A screen of crystals that contain lithium for a chosen mean nearest-neighbour distance

Which of 13 crystals that contain lithium has a mean nearest-neighbour distance of 2.4826 Å, within 0.0400 Å? The mean nearest-neighbour distance is calculated for one candidate at a time with PBEsol in CP2K 2026.2.

Each candidate's mean atomic mass is already known. The table below lists these values.

```
candidate         structure  mean atomic mass (u)
LiN3                   R-3m                 12.24
Li2NbBiS6               R-3                 50.81
Li2AgSn               F-43m                 60.12
LiCuSn2               P-3m1                 76.98
Li6WGeS8              P-42m                 34.66
LiCdO2                 R-3m                 37.84
K3LiO2                Pn-3m                 26.04
Li6Zn2Pt6GeSn          Fmm2                 95.89
Li3InF6               Fm-3m                 24.96
LiNbO3                  R-3                 29.57
LiMgBi         half-Heusler                 80.08
Li6SiTe                Pmmm                 24.67
CsLiI2                P-3m1                 98.41
```

Previous results for crystals that contain lithium point to a common trend, in which candidates with a higher mean atomic mass mostly have a larger mean nearest-neighbour distance. This trend is used to pick the next candidate.

The first crystal to be calculated is LiCdO2, and the result is 2.2060 Å. To bring the value up, the next candidate should have a higher mean atomic mass. The choice is Li2NbBiS6, at 50.81 u, which gives 2.4584 Å. With this result inside the tolerance, the crystal is identified, and the workflow stops after two runs.